A wanted density of states near the Fermi level among crystals that contain antimony: work so far

My aim is a crystal among 9 crystals that contain antimony with a density of states near the Fermi level of 0.25 states/eV per atom, give or take 0.01 states/eV per atom. I run PBE+D3(BJ) calculations in CP2K for one candidate after another. I start from earlier calculations, which give the mean nearest-neighbour distance for every candidate:

```
candidate    structure  mean nearest-neighbour distance (Å)
AgAu2Sb          P-6m2                               2.7771
GaSb              Cmcm                               2.8541
In4Sb3N           P3m1                               2.5972
GaSb            P4/mmm                               3.2260
GaSbP2            P3m1                               2.4648
InBSb2            P3m1                               2.4405
NaSb       zinc blende                               2.9669
GaSb2AsP2        I-4m2                               2.5339
GaAlSb2           R-3m                               2.8493
```

Earlier results for crystals that contain antimony indicate that the density of states near the Fermi level tends to be higher when the mean nearest-neighbour distance is larger, so I chose candidates with this in mind. The first calculation, for GaSbP2, gives 0.36 states/eV per atom. The value is above the target. I therefore chose InBSb2, with its smaller mean nearest-neighbour distance of 2.4405 Å, and got 0.25 states/eV per atom. This crystal meets the target of 0.25 states/eV per atom, and I stopped the search here.